At which biaxial strain in the (10-10) plane does the mean nearest-neighbour distance of MgCo6Ge6 (P6/mmm) reach 2.454 Å, within 0.002 Å? Calculations with SevenNet-0 in SevenNet answer this. The available settings are limited to -1, -0.5, 0, +0.5 and +1 %.

A first run at 0 % yields 2.446 Å.

So far the result is too low, and because stretching a crystal usually moves its atoms apart, the search moves to +1 %: 2.462 Å.

By a straight line through the last two runs, the target lies near +0.50 %. At +0.5 %, the nearest available setting, the result is 2.454 Å.

That is close enough to the target, so the search stops here.

For reference, the complete sequence of runs is tabulated below.

```
strain (%),mean nearest-neighbour distance (Å)
0,2.446
1,2.462
0.5,2.454
```